**Biaxial strain in the (001) plane needed for a given density in Sb2S3 (Pnma)**

For Sb2S3 (Pnma), the aim is to locate the biaxial strain in the (001) plane at which the density equals 4.404 g/cm³ within 0.020 g/cm³. The runs below were done with r2SCAN+D4 in the unnamed code. For this question the available runs cover 0, +1.5, +3 and +4.5 % only.

Starting at 0 %, the calculation gives 4.532 g/cm³. Given that stretching a crystal usually lowers its density, a result that is too high calls for a move toward +3 %. The run there gives 4.375 g/cm³.

The results at 0 % and +3 % enclose the target. The run at +1.5 %, which lies between them, comes out at 4.455 g/cm³. This search does not end in a match. The results for the neighbouring settings +1.5 % and +3 % lie on either side of the target of 4.404 g/cm³, each outside the tolerance. The nearer is +3 % at 4.375 g/cm³. By linear interpolation, the target corresponds to about +2.5 %.

Below, the same runs are set out one per row, following the order in which they were made.

<table>
<tr><th>strain (%)</th><th>density (g/cm³)</th></tr>
<tr><td>0</td><td>4.532</td></tr>
<tr><td>3</td><td>4.375</td></tr>
<tr><td>1.5</td><td>4.455</td></tr>
</table>